Screening crystals that contain titanium for a target density

Which of 10 crystals that contain titanium has a density of 14.351 g/cm³, within 0.200 g/cm³? The density is calculated with r2SCAN in the unnamed code, one candidate at a time.

The candidates and their known mean atomic mass:

| candidate | structure | mean atomic mass (u) |
|---|---|---|
| TiRe2 | P6_3/mmc | 140.10 |
| TiAlBi2O6 | R-3 | 58.88 |
| TiTaC | P3m1 | 80.28 |
| TiNi | CsCl type | 53.28 |
| Zr2Ti3MoN6 | Cm | 42.17 |
| TiReSi | P-62m | 87.39 |
| Ti2InGe | P6_3/mmc | 70.80 |
| Ti3Sn | P6_3/mmc | 65.58 |
| Zr3TiO8 | I-42m | 37.46 |
| ZrTiSi | P4/nmm | 55.73 |

The mean atomic mass serves as a guide here, since earlier results for crystals that contain titanium show that a higher mean atomic mass mostly comes with a higher density. First run: TiNi, giving 6.621 g/cm³. The value falls short of the target, so the next candidate has a higher mean atomic mass. TiRe2, at 140.10 u, gives 14.429 g/cm³. It meets the target 14.351 g/cm³, and the search ends with this crystal.